# Worked exercise: screening crystals that contain silver for a given c-axis thermal expansion coefficient at 300 K

Out of 11 crystals that contain silver, the aim was to find one with a c-axis thermal expansion coefficient at 300 K of 4.11 ×10⁻⁶/K, allowing 0.70 ×10⁻⁶/K. Candidates were calculated one after another with PBEsol in VASP 6.6.1. Each candidate's bulk modulus had been calculated earlier. The values were as follows.

```
candidate	structure	bulk modulus (GPa)
Al3Ag	I4/mmm	91.5
YAg2	I4/mmm	87.9
InAg2Au	P-3m1	103.4
InAgO2	R-3m	123.7
BaAgSb	P6_3/mmc	45.6
BaAgAs	P-6m2	52.9
GaAgO2	R-3m	155.8
Ag2F	CdI2 type	105.8
BaAgBi	P6_3/mmc	39.6
CoAgO2	P6_3/mmc	188.2
Ag2H	CdI2 type	121.9
```

Earlier data on crystals that contain silver showed a higher bulk modulus mostly paired with a smaller c-axis thermal expansion coefficient at 300 K. The next candidate was chosen with this in mind. The first candidate was BaAgBi, whose c-axis thermal expansion coefficient at 300 K came out as 14.23 ×10⁻⁶/K. Being too high, the result led to the choice of Al3Ag, a crystal with a higher bulk modulus of 91.5 GPa, which yielded 19.31 ×10⁻⁶/K. The calculation for Al3Ag moved the result away from the target. The rule of thumb had not held here, so bulk modulus could not be the whole story, and we went on. Since the last result was too high, a candidate with a higher bulk modulus was taken. For GaAgO2 (155.8 GPa), 4.45 ×10⁻⁶/K was obtained. With 4.45 ×10⁻⁶/K, GaAgO2 met the target of 4.11 ×10⁻⁶/K, after three runs.